**Finding the pressure that gives B2SbAs (R3m) a target lattice parameter c**

The goal is the pressure that brings the lattice parameter c of B2SbAs (R3m) to 17.07 Å, within 0.02 Å. We calculate with PBEsol in VASP. The data set contains runs at 0, 2, 4 and 8 GPa only.

The first run, at 0 GPa, gives 17.40 Å. So far the result is too high. Because pressure usually shortens the lattice parameters, the next run uses 2 GPa and obtains 17.31 Å. From a linear estimate through the last two points, the target lies near 7.3 GPa. We take 8 GPa, the nearest setting, and get 17.08 Å. With this result inside the tolerance, the search is complete.